Task: find the pressure that gave KPrH2 (P-3m1) a volume per atom of 15.2 Å³, to within 0.1 Å³. The calculations were done with PBEsol in the unnamed code. Runs could be carried out only at 0, 1.5, 3 and 4.5 GPa, so the search was restricted to these settings.

The first run, at 0 GPa, gave 17.4 Å³. Given a value that was too high, and given that pressure lowers the volume per atom, the search moved to 1.5 GPa. The calculation returned 16.5 Å³. From the last two runs, a linear estimate put the target at about 3.7 GPa. The nearest setting we could use was 3 GPa. It gave 15.8 Å³. A straight line through the last two runs reached the target at about 4.3 GPa. The nearest available setting was 4.5 GPa, which gave 15.2 Å³. This fell within the tolerance, so the search was complete after four runs.